For AlGaIn2N4 (Pc), the biaxial strain in the (001) plane was varied to bring the minimum direct gap to 1.01 eV, within 0.01 eV. Each run was an LDA calculation in GPAW. Before these calculations, all structures had been relaxed with PBEsol. For this question, the available settings were -1.6, -0.8, 0, +0.8 and +1.6 %, and each run used one of these values.

The first run, at 0 %, gave 0.96 eV. The value was below the target. Since one run could not show the direction, a second run was made at +1.6 %, which gave 0.80 eV. A linear estimate from the last two runs put the target at about -0.50 %. The closest setting available was -0.8 %, and the run there gave 1.01 eV. As this was close enough to 1.01 eV, the search was finished.